The aim is a mean nearest-neighbour distance of 2.338 Å (tolerance 0.003 Å) for ZrN (rock salt), to be reached by adjusting the share of N replaced by C. All runs are carried out with CP2K at the PBE level. Only the settings 0, 25, 50, 75 and 100 % can be used for runs.

The first run, at 25 %, gives 2.310 Å. As the result is too low and a single run does not indicate the direction, a second calculation is performed at 50 %, yielding 2.321 Å.

A linear estimate from the last two results places the target near 89 %. The closest setting available is 100 %, which yields 2.350 Å. A straight line through the last two runs reaches the target at about 79 %. The nearest available setting, 75 %, gives 2.337 Å. The result agrees with the target, 2.338 Å, to within the tolerance. The search is therefore stopped.